To find where the volume per atom of Pt2Ru2Si3Ge (Pm) comes to 14.11 Å³, within 0.05 Å³, we vary the biaxial strain in the (001) plane and calculate each setting with PET-OMAD-S in UPET. Only the settings -3, -1.5, 0, +1.5 and +3 % are available for calculation.

At -1.5 %, the calculation returns 14.01 Å³. The value so far is too low. Since stretching a crystal usually gives it more volume, the next run moves to +1.5 %, which gives 14.50 Å³. The results at -1.5 % and +1.5 % enclose the target. At 0 %, between the two, the value is 14.25 Å³. The search ends without a match. Settings -1.5 % and 0 % sit next to each other and their results enclose the target of 14.11 Å³, but each falls outside the tolerance. The best available is -1.5 %, giving 14.01 Å³. Interpolating linearly between the two puts the target at roughly -0.9 %.